## Searching crystals of space group R-3m that contain selenium for a wanted net spin moment per atom

The task is to pick, from 8 crystals of space group R-3m that contain selenium, one with a net spin moment per atom of 0.4 μB, allowing 0.1 μB either way. The net spin moment per atom of each candidate is calculated with PBEsol in Quantum ESPRESSO 7.5, one at a time.

Earlier calculations already give the mean nearest-neighbour distance of each candidate, as listed in the following table.

```
candidate,mean nearest-neighbour distance (Å)
NaVSe2,2.6498
HfVSe4,2.6580
NaCrSe2,2.6372
Mn2SeO,2.2874
Cr2SeO,2.3199
Li4Fe3CoSe8,2.4689
Fe2SeO,2.2189
MnCdSe2,2.7070
```

Our choice was guided by earlier results for crystals of space group R-3m that contain selenium, which show that those with a larger mean nearest-neighbour distance mostly have a smaller net spin moment per atom. We begin the search with NaCrSe2 and obtain a net spin moment per atom of 0.8 μB. Since we are above the target, we look for a larger mean nearest-neighbour distance. For MnCdSe2 it is 2.7070 Å, and the result is 0.0 μB. A straight line through the last two results puts the target at a mean nearest-neighbour distance of about 2.6721 Å. Of the candidates left, HfVSe4 comes nearest, with 2.6580 Å, and it gives 0.3 μB. This is the crystal we were looking for, so the search ends here after three runs.